Finding the pressure at which TaVO4 (Cmmm) reaches a wanted maximum atomic spin moment

For TaVO4 (Cmmm), we ask which pressure gives a maximum atomic spin moment of 1.67 μB, with a tolerance of 0.01 μB, and answer it with PW91 runs in SIESTA 5.4.2. Runs can be performed at 0, 5, 10, 15 and 20 GPa, but not at any intermediate setting.

Starting at 0 GPa, we obtain 1.78 μB. A value that is too high at an end setting leaves only one direction open. Moving that way, we try 10 GPa next and find 1.72 μB.

A straight line through the last two runs reaches the target at about 18.3 GPa. The nearest available setting, 20 GPa, gives 1.67 μB. This is within the tolerance, so the search ends here after three runs.